# Adjusting the strain along [0001] under uniaxial stress to obtain a given transverse strain in Si3Ge3N8 (R3)

This section describes how I searched for the strain along [0001] under uniaxial stress at which the transverse strain of Si3Ge3N8 (R3) equals -0.59 % within 0.06 %, with calculations at the PBEsol level in VASP 6.6.1. Only -3, -1.5, +1.5 and +3 % can be used as settings.

At +1.5 %, the first calculation yields -0.30 %. The value so far is too high. Since a crystal that is stretched in one direction usually shrinks across it, I moved to +3 %, which gave -0.59 %. The value is within the tolerance, so the search was complete after two runs.